Using PBEsol in VASP, I searched for the biaxial strain in the (10-10) plane at which ScFe2 (P6_3/mmc) has a maximum atomic spin moment of 1.308 μB, to within 0.009 μB. The available runs cover -3, -2, -1 and 0 % and nothing in between.

At 0 % the result is 1.483 μB.
My first run used a setting at one end of the available range, and the value came out too high. That left only the settings on one side. I ran -2 % next, and it gave 1.381 μB.
The linear estimate from the last two points is -3.4 %. I take -3 % as the nearest available setting. It gives 1.313 μB.
This lies close enough to the target of 1.308 μB, and I stopped after three runs.